The question is which of 11 crystals that contain tungsten reaches a volume per atom of 10.32 Å³, give or take 0.30 Å³. Each candidate gets its own r2SCAN calculation in GPAW.

Here's the mean atomic mass of each candidate, which we already know:

| candidate | mean atomic mass (u) |
|---|---|
| Cr5W2N7 (P-6m2) | 52 |
| MgWPb2O6 (Fm-3m) | 72 |
| TaW3Si8 (Immm) | 80 |
| FeW2B2 (Immm) | 89 |
| TaW3Si5 (Cm) | 97 |
| NbW (Amm2) | 138 |
| W4MoAs4C (P3m1) | 114 |
| WSiSn (Cm) | 110 |
| WN (wurtzite) | 99 |
| NbWSiC (R3m) | 79 |
| TaW3Mo2 (Cm) | 154 |

In crystals that contain tungsten, the trend from earlier results is that the volume per atom is mostly larger where the mean atomic mass is higher. We'll let that guide the choice.

We begin with TaW3Mo2 and get a volume per atom of 16.17 Å³.

Too high. Next is FeW2B2, whose mean atomic mass is lower at 89 u, and it gives 10.22 Å³.

That matches the target of 10.32 Å³ within the tolerance, so this crystal is the one we wanted.